The question is: what pressure brings the lattice parameter b of Mo2TeS3 (Imm2) to 24.78 Å, to within 0.08 Å? The calculations use PBE+D3(BJ) in VASP. For this question, the set of allowed settings is fixed: 0, 2, 4 and 6 GPa.

We start at 6 GPa. The result is 24.30 Å. The next run uses 2 GPa and gives 25.02 Å. This choice follows from two facts: the value so far is too low, and pressure usually shortens the lattice parameters. A linear estimate from the last two runs puts the target near 3.3 GPa. We use the closest available setting, 4 GPa. It gives 24.61 Å. The target of 24.78 Å lies between the results of 2 GPa and 4 GPa. These two settings are neighbours, so there is nothing left to try between them, and neither result is within the tolerance. The closer result belongs to 4 GPa, at 24.61 Å. By linear interpolation, the target would be reached at about 3.2 GPa.